## Search for the thickness of a film with (100) faces that gives TeSe5 (C2) the wanted ionisation energy

Calculations with HSE06@PBE (GPAW) were used to establish which thickness of a film with (100) faces brings the ionisation energy of TeSe5 (C2) to 6.10 eV, with a tolerance of 0.01 eV. Before these calculations, the structures had been relaxed with PBEsol. Runs are restricted to 5.3, 10.5, 15.8 and 21.1 Å.

At 21.1 Å, the initial value is 5.74 eV.

At the outermost setting the value already fell short of the target, which leaves settings on one side only. Of these, 10.5 Å is run next, with a result of 6.07 eV.

A further step in the same direction, to 5.3 Å, gives 6.10 eV.

Since this is within the tolerance, no further runs are needed, and the search is complete after three runs.

Listed in the following table, in the order in which they were carried out, are all runs described above.

```
thickness (Å)	ionisation energy (eV)
21.1	5.74
10.5	6.07
5.3	6.10
```